The aim is to establish, by PBE calculations in VASP 6.6.1, the strain along [0001] under uniaxial stress at which the mean nearest-neighbour distance of MnS (R-3m) equals 2.5712 Å to within 0.0004 Å. Only the settings -0.8, 0, +0.8 and +1.6 % are available for calculation.

We began at 0 %, which gives 2.5654 Å.

With the current result too low, the search moves to +1.6 %, because stretching a crystal usually moves its atoms apart. The new value is 2.5712 Å. This is within tolerance of the target, so the search ends after two runs.